Which biaxial strain in the (010) plane yields a density of 4.839 g/cm³ (within 0.008 g/cm³) for Ba3SrMo4O16 (P1)? We answer with r2SCAN calculations in the unnamed code. Only -0.75, 0, +0.75 and +1.5 % are available as settings for the runs.

The search begins at +1.5 %, which gives 4.780 g/cm³. We know that stretching a crystal usually lowers its density. With the current value too low, this points to +0.75 %, which yields 4.820 g/cm³.

The value approaches the target without reaching it, so we run at -0.75 %. The result is 4.897 g/cm³. Between -0.75 % and +0.75 % the value crosses the target, so we pick 0 %. The result is 4.860 g/cm³. The search ends without a match. Settings 0 % and +0.75 % lie next to each other and enclose the target 4.839 g/cm³, yet both miss the tolerance. We report +0.75 % as the closest, at 4.820 g/cm³, and estimate by linear interpolation that the target corresponds to about +0.39 %.